The aim was to find the pressure at which the minimum direct gap of AuCl3 (P2_1/c) reached 1.07 eV, within 0.01 eV. Calculations with PBEsol+D3(BJ) in GPAW were used to answer this. The geometries had been relaxed with a different method, r2SCAN+D3(BJ), prior to these calculations. The workflow allowed runs at 0, 2, 4 and 8 GPa and at no other settings.

The first run, at 0 GPa, gave 1.21 eV. A value that was too high came from the first run, which had used the setting at the end of the range. The search therefore continued with 2 GPa on the only side left, and this run gave 1.19 eV. The previous step moved in the right direction without reaching the target, so the search continued at 4 GPa, which gave 1.16 eV. A linear estimate from the last two runs put the target at about 10.0 GPa, so the next run was made at the nearest available setting, 8 GPa. It gave 1.07 eV. This value was accepted as within the tolerance, which ended the search.

Each run from the steps above appears in the table below, listed in the order of execution.

```
pressure (GPa)  minimum direct gap (eV)
0                                  1.21
2                                  1.19
4                                  1.16
8                                  1.07
```